The aim of this part of the work was to locate the pressure for which the volume per atom of BaAlGeH (P3m1) equals 18.7 Å³ within a tolerance of 0.1 Å³. The calculations were carried out with PBEsol in CP2K. Since runs are possible only at 0, 2, 4 and 8 GPa, the answer is restricted to these values.

The search started from 0 GPa, which gives a value of 21.5 Å³. It is known that pressure lowers the volume per atom. As the current result was too high, this pointed to 2 GPa as the next setting, and the run there gave 20.6 Å³. The straight line defined by the last two results crosses the target at approximately 6.2 GPa, so the next run was made at 8 GPa, the nearest available setting. It yields 18.7 Å³. The result is thus within the tolerance, and the search concluded after three runs in total.